A target substitution energy among germanium-doped crystals

Target: a substitution energy of 1.19 eV, within 0.20 eV, among 11 germanium-doped crystals. Candidates are computed in turn with HSE06 in the unnamed plane-wave code.

The table lists the change in volume per atom of each candidate, as known from earlier calculations.

| candidate | crystal structure | defect | change in volume (%) |
|---|---|---|---|
| LiTaO3 | R3c | Ge-doped, cell of 40 atoms | 4.805 |
| TiAlCu2 | Heusler | Ge-doped, cell of 32 atoms | -0.067 |
| AlP | NiAs type | Ge-doped, cell of 72 atoms | 0.264 |
| InPt7 | Fm-3m | Ge-doped, cell of 32 atoms | -0.732 |
| Nb3Si | Pm-3n | Ge-doped, cell of 32 atoms | 0.442 |
| Cd2SnO4 | Pbam | Ge-doped, cell of 28 atoms | -2.359 |
| ZnCu2SiS4 | Pmn2_1 | Ge-doped, cell of 32 atoms | 0.838 |
| ZrSiO4 | I4_1/amd | Ge-doped, cell of 36 atoms | 1.289 |
| Ti5Al2C3 | R-3m | Ge-doped, cell of 40 atoms | -0.560 |
| Mg2InPN4 | Pmn2_1 | Ge-doped, cell of 64 atoms | -0.601 |
| CuPN2 | I-42d | Ge-doped, cell of 32 atoms | 5.984 |

Since a larger change in volume per atom has mostly meant a higher substitution energy for germanium-doped crystals in earlier results, the next candidate is picked by its change in volume per atom.

The search starts with Ge-doped ZrSiO4, which gives 3.93 eV. This is too high. The next candidate should have a smaller change in volume per atom. Ge-doped Mg2InPN4, at -0.601 %, gives 1.27 eV. This crystal fits the target, so the search stops here.